Calculations with rev-vdW-DF2 in VASP were used to find at which pressure the lattice parameter c of W2Te2SeS (P3m1) came to 13.3638 Å, within 0.0200 Å. The calculations could be set up only at the following settings: 0, 0.5, 1 and 2 GPa.

The first run, at 2 GPa, gave 13.0265 Å.

The value so far was too low. Since pressure usually shortens the lattice parameters, the next run used 1 GPa, which gave 13.1835 Å.

The straight line through the two latest points met the target at about -0.15 GPa. At 0 GPa, the nearest available setting, the result was 13.3625 Å.

That value was close enough to 13.3638 Å, and the search stopped there, having taken three runs.

The table below gives the full list of runs described above, ordered as they were made.

| pressure (GPa) | c (Å) |
|---|---|
| 2 | 13.0265 |
| 1 | 13.1835 |
| 0 | 13.3625 |